## Search over biaxial strain in the (100) plane for a specified density of Sr2PdO3 (Immm)

For Sr2PdO3 (Immm), the biaxial strain in the (100) plane is sought at which the density equals 5.936 g/cm³ to within 0.010 g/cm³. The density is calculated with PBE using VASP 6.6.1. The accessible settings are limited to -1.5, -0.75, 0, +0.75 and +1.5 %, and the answer is therefore confined to these values.

The series began at +1.5 %, with a result of 5.755 g/cm³. Given that stretching a crystal usually lowers its density, a value that is too low indicates on which side the next setting should lie. Accordingly, 0 % was chosen and gave 5.876 g/cm³. According to a linear estimate based on the last two runs, the target lies at about -0.74 %. The nearest possible setting is -0.75 %, and it gave 5.935 g/cm³. The result agrees with the target of 5.936 g/cm³ within the tolerance, so no further runs are needed. The search took three runs.